Calculations with HSE06@PBE in GPAW are run on 10 crystals of three elements, one after the other, until one has a minimum direct gap of 5.0 eV within 0.2 eV. Relaxation of the structures was done earlier with r2SCAN, not with the method used here. For each candidate, the mean atomic mass is known in advance. The values are:

```
candidate	mean atomic mass (u)
GaInN2 (R3m)	53.14
Cd2SeS (I2_12_12_1)	83.96
K2CO3 (C2/c)	23.03
K2AgI3 (P-3m1)	94.46
SrCO3 (R-3c)	29.53
Cs6Br4O (R-3c)	103.01
Na2SnCl6 (Fm-3m)	41.93
Zn2CdSe3 (P6_3mc)	80.01
Zn3SeS2 (Cm)	56.54
MgPbSe2 (R-3m)	97.36
```

Earlier results for crystals of three elements show that those with a higher mean atomic mass mostly have a smaller minimum direct gap. This guides the choice.

1. Zn2CdSe3 is calculated first. The minimum direct gap is 1.7 eV.
2. The result falls short of the target. We move to SrCO3, with a lower mean atomic mass of 29.53 u, and get 6.7 eV.
3. Linear estimate: a mean atomic mass of about 46.69 u. Nearest candidate left: Na2SnCl6, with 41.93 u. Result: 3.7 eV.

The search ends without a match. Based on the results so far and the search rule, the wanted crystal should have a mean atomic mass between 29.53 u and 41.93 u. No untried candidate falls in that range. The closest result was for Na2SnCl6, at 3.7 eV.